## Finding the pressure at which HfTaNbN3 (Imm2) reaches a target mean nearest-neighbour distance

Using UPET with PET-OMat-S, runs at several settings were made to find the pressure at which the mean nearest-neighbour distance of HfTaNbN3 (Imm2) is 2.164 Å, within 0.002 Å. Only the settings 0, 4, 8 and 16 GPa were available for the runs.

I started with a run at 0 GPa, which gives 2.197 Å. It is known that pressure usually brings the atoms closer together. As the current value was too high, this pointed towards 4 GPa, and that run returned 2.188 Å. According to a straight line through the last two points, the target lies at about 14.7 GPa. The nearest setting that can be used is 16 GPa, which gives 2.164 Å. This value is sufficiently close to the target, and so no further runs were needed.

For reference, every run from this search is collected in the following table, in the order they were made.

| pressure (GPa) | mean nearest-neighbour distance (Å) |
|---|---|
| 0 | 2.197 |
| 4 | 2.188 |
| 16 | 2.164 |